To determine which of 13 crystals of space group Cm has a maximum zone-centre phonon frequency without LO shift of 230.99 cm⁻¹ (tolerance 20.00 cm⁻¹), successive PBE calculations were performed in VASP 6.6.1, one candidate at a time.

For reference, the previously calculated mean nearest-neighbour distance of each candidate is given in the table.

```
candidate    mean nearest-neighbour distance (Å)
Tl3AsSe2S                                 2.6416
CuAg2TeS3Br                               2.4106
SnPb2SeS2                                 2.8781
Mg3ZnS4                                   2.4120
MgGeO3                                    1.8471
ScAlIn2N4                                 2.0204
CuAg2TeS3I                                2.4446
LuGa3O6                                   1.9104
CuAg2TeS3Cl                               2.3877
Al3Ga3As2N4                               2.0487
Al2InSb2As                                2.5999
LiPSe2                                    2.3700
Al4GaAsP4                                 2.3926
```

Earlier data for crystals of space group Cm suggest that the mean nearest-neighbour distance and the maximum zone-centre phonon frequency without LO shift vary in opposite directions: where the mean nearest-neighbour distance is larger, the maximum zone-centre phonon frequency without LO shift is mostly lower. The choice of candidates followed this pattern.

The initial candidate was ScAlIn2N4, whose maximum zone-centre phonon frequency without LO shift came out at 620.64 cm⁻¹. The result lies above the target. The next candidate, Tl3AsSe2S, has a larger mean nearest-neighbour distance (2.6416 Å) and gave 328.02 cm⁻¹. A straight line through the last two results places the target at a mean nearest-neighbour distance of about 2.8476 Å. Of the remaining candidates, SnPb2SeS2 (2.8781 Å) comes closest, and it gave 223.61 cm⁻¹. As the value lies within the tolerance, this is the crystal sought, found after three runs.